The question is which pressure brings the density of H4CSN2 (Pmc2_1) to 1.485 g/cm³, within 0.010 g/cm³. It is answered with rVV10 in the unnamed plane-wave code. Values are available at 0, 1, 2 and 4 GPa. Other settings have no entries.

The search begins at 2 GPa, with a result of 1.669 g/cm³.

The value so far is too high. Since pressure raises the density, the next run uses 0 GPa. It gives 1.480 g/cm³.

The target is met within the tolerance. The search ends after two runs.

Interpolating between the runs gives about 0.05 GPa for exactly 1.485 g/cm³.